**The density of Fe2CoNi (Cm) as a function of pressure**

The target is a density of 8.507 g/cm³ for Fe2CoNi (Cm), within 0.020 g/cm³. We calculate with PBE in VASP to locate the pressure that gives it. Runs are available at 0, 2.5, 5 and 10 GPa and at no other setting.

We start at 10 GPa and obtain 8.804 g/cm³. The value so far is too high. Since pressure raises the density, the search moves to 2.5 GPa, which gives 8.502 g/cm³. This is within the tolerance, so the search ends. Exactly 8.507 g/cm³ would follow, by interpolation between the runs, at about 2.62 GPa.